Tuning the Fermi velocity of ZrNi (Cmcm) by biaxial strain in the (001) plane

We determine the biaxial strain in the (001) plane for which the Fermi velocity of ZrNi (Cmcm) comes to 2.812 ×10⁵ m/s, within 0.010 ×10⁵ m/s, by a sequence of calculations with PBEsol in VASP. At settings other than -2.4, -1.6, -0.8 and 0 %, no runs could be done.

The calculation at 0 % serves as a starting point and gives 3.106 ×10⁵ m/s. At the outermost setting the first result exceeds the target. The remaining candidates all lie on one side of it, so -1.6 % follows, with the result 2.927 ×10⁵ m/s.

A straight line fitted through the two latest points meets the target near -2.63 %. The closest setting available, -2.4 %, yields 2.817 ×10⁵ m/s. This result is close enough to the target of 2.812 ×10⁵ m/s, so the search stops here, after three runs in total.